Selecting a crystal with a set Debye temperature from crystals that contain silver

The search covers 9 crystals that contain silver and looks for a Debye temperature of 191.1 K within 5.0 K. Each candidate is calculated in turn with PW91 in SIESTA.

Earlier calculations give the mean nearest-neighbour distance of each candidate:

```
candidate	mean nearest-neighbour distance (Å)
Ag2ReTcO8 (I-4)	1.88
AlGaAg2Te4 (I-4)	2.71
LiLaAg2 (P4/mmm)	3.11
MgAg (CsCl type)	2.88
Al2CuAg (Imm2)	2.67
CuAg5Sn2 (Pmm2)	2.92
KAgCl2 (P-3m1)	2.92
AgPt3 (Cu3Au type)	2.83
LaAg (CsCl type)	3.29
```

Earlier results for crystals that contain silver indicate that those with a larger mean nearest-neighbour distance mostly have a lower Debye temperature, and the search uses this.

Run 1: Al2CuAg, giving 333.3 K. To lower the result, LaAg is tried, with a larger mean nearest-neighbour distance of 3.29 Å. It gives 130.9 K. A straight line through the last two results puts the target at a mean nearest-neighbour distance of about 3.11 Å. Of the remaining candidates, LiLaAg2 comes nearest (3.11 Å) and gives 194.6 K. This is the crystal being looked for. The search ends after three runs.